Using PET-OMat-S in UPET, we look for a crystal with an elastic constant C11 of 267.04 GPa, within 10.00 GPa, among 8 crystals of four elements. The candidates are calculated one by one.

We start from the volume per atom of each candidate, which earlier calculations provide. The values are collected below.

| candidate | structure | volume per atom (Å³) |
|---|---|---|
| CrW2MoN4 | P3m1 | 9.82 |
| Al2In2CoAu | R-3m | 19.96 |
| Al4Ga4Sb5As3 | P3m1 | 27.63 |
| Hf4NbCrN6 | P-3m1 | 11.04 |
| AlGa4P4N | R3m | 18.73 |
| CaSnPbCl6 | P312 | 30.96 |
| ZnCd2Hg3Te6 | P3m1 | 35.52 |
| In2CdSnAs4 | I-42m | 29.64 |

To choose the next candidate, we use a trend seen in earlier results for crystals of four elements: those with a larger volume per atom mostly have a lower elastic constant C11. We start with In2CdSnAs4. Its elastic constant C11 is 65.34 GPa. That is too low, so the next candidate should have a smaller volume per atom: AlGa4P4N, with 18.73 Å³. It gives 146.22 GPa. The value is too low, so we choose Hf4NbCrN6, which has a smaller volume per atom of 11.04 Å³. The calculation gives 428.10 GPa. The search ends here without a hit. The rule that guided it, combined with what we computed, points to a volume per atom somewhere from 11.04 Å³ to 18.73 Å³. There is no untried candidate in that interval, so we stop. For the record, the closest result was the one for AlGa4P4N, at 146.22 GPa.